Calculations with PBEsol in SIESTA are used to find the pressure at which ZrWSi2 (Pmmm) has a lattice parameter a of 3.4442 Å, to within 0.0020 Å. Calculations are available for 0, 3, 6 and 9 GPa only.

A first run at 0 GPa gives 3.4920 Å.

So far the value is too high. 3 GPa is tried next, since pressure usually shortens the lattice parameters. It gives 3.4759 Å.

The target is estimated at about 8.9 GPa by a straight line through the last two points. A run at 9 GPa, the nearest available setting, gives 3.4437 Å.

The target of 3.4442 Å is met within the tolerance, and the search is stopped.